We determine the biaxial strain in the (10-10) plane at which the band gap of YGa2InO6 (R3) reaches 2.02 eV, within 0.01 eV, using PBEsol calculations in GPAW. All structures used here were relaxed beforehand with PBE. Calculations are available only at 0, +1, +2 and +3 %.

The calculation at 0 %, the starting point, gives 2.11 eV. Because the first run, at the end of the range, produced a value above the target, the search continued on the only side left. The run at +1 % gave 2.02 eV. With this, the search for 2.02 eV is complete after two runs.